The minimum direct gap of crystals of space group Pmmn and a search for a set value

There are 8 crystals of space group Pmmn to choose from. We want one with a minimum direct gap of 0.926 eV, give or take 0.100 eV. We calculate one candidate at a time with r2SCAN in VASP. The relaxation of the structures was done beforehand, with PBE. Below is the known mean atomic mass for each candidate.

```
candidate,mean atomic mass (u)
ZrHfO4,55.62
ZrHfSe4,97.60
ScInN2,46.95
HfTiO4,48.39
ZnPbTeS,108.06
CaTi2O5,26.98
ZrHfS4,66.33
GePbTeS,109.87
```

For crystals of space group Pmmn, earlier results show that the mean atomic mass and the minimum direct gap mostly move in opposite ways. So a higher mean atomic mass points to a smaller minimum direct gap. I chose candidates with this in mind.

The search begins with ScInN2. Its minimum direct gap is 2.325 eV. The value is too high, so the next crystal needs a higher mean atomic mass. We try ZrHfS4 (66.33 u) and get 1.163 eV. This is too high. So we pick a crystal with a higher mean atomic mass: ZnPbTeS, with 108.06 u. It gives 0.576 eV. Since the result is too low, we look for a lower mean atomic mass. ZrHfSe4 has 97.60 u. Its result is 0.634 eV. After four runs, the search did not find the wanted crystal. Its mean atomic mass should lie between 66.33 u and 97.60 u, given the search rule and the results so far. We have no untried candidate with a mean atomic mass in that range. Of the crystals we tried, ZrHfS4 came closest, with 1.163 eV.